The goal is to find, among 10 crystals that contain copper, a crystal with a volume per atom of 15.1 Å³. A deviation of 0.2 Å³ is accepted. The volume per atom of each candidate is computed separately with r2SCAN+D3(BJ)+SOC in the unnamed code.

The table below lists the mean atomic mass of each candidate, which is already known.

| candidate | structure | mean atomic mass (u) |
|---|---|---|
| AlInCu2SeS3 | P1 | 55.51 |
| CdCu2SnSeS3 | Cm | 66.67 |
| Cu3SbS4 | I-42m | 55.08 |
| AlTlCu2SeS3 | P1 | 66.70 |
| Al7Cu | Cmmm | 31.55 |
| CdCu2SnS4 | I-42m | 60.81 |
| Cu2HgGeS4 | I-42m | 66.07 |
| CdCu2SnSe2S2 | Fmm2 | 72.53 |
| CdCu2SnSe3S | Cm | 78.40 |
| CdCu2SnSe4 | I-42m | 84.26 |

For crystals that contain copper, earlier results link the mean atomic mass and the volume per atom. Where the mean atomic mass is higher, the volume per atom is mostly larger. This guides the selection.

We start with CdCu2SnSe2S2. The calculation gives 22.4 Å³. The value is above the target. The next candidate needs a lower mean atomic mass. Al7Cu has 31.55 u and gives 15.1 Å³. This crystal fulfils the target of 15.1 Å³. The search is complete.